To find the pressure at which K3AuO (Pm-3m) has a minimum direct gap of 0.67 eV (within 0.01 eV), I ran r2SCAN calculations in VASP. Calculations can only be done at 0, 1.5, 3 and 4.5 GPa.

Starting at 0 GPa, the result is 0.77 eV. The opening run was at the limit of the settings and gave too high a value. All other settings are therefore on the same side, and 3 GPa came next. It returned 0.67 eV. With this result inside the tolerance, the search is complete after two runs.